**Search over pressure for a chosen mean nearest-neighbour distance of TiReSe4 (P-6m2)**

At which pressure does the mean nearest-neighbour distance of TiReSe4 (P-6m2) come to 2.5270 Å, within 0.0005 Å? Calculations with PBE+D3(BJ) in GPAW 26.7.0 answer this. No values are stored for settings other than 0, 0.5, 1, 1.5 and 2 GPa.

Starting at 0.5 GPa gives a value of 2.5300 Å. So far the result is too high, and pressure usually brings the atoms closer together. This points to 1.5 GPa as the next setting. It gives 2.5248 Å. The last two runs, joined by a straight line, point to about 1.08 GPa. The nearest setting available is 1 GPa, and it gives 2.5273 Å. With the target of 2.5270 Å met within the tolerance, the search ends.

Each run mentioned so far is given below, in order of execution.

| pressure (GPa) | mean nearest-neighbour distance (Å) |
|---|---|
| 0.5 | 2.5300 |
| 1.5 | 2.5248 |
| 1 | 2.5273 |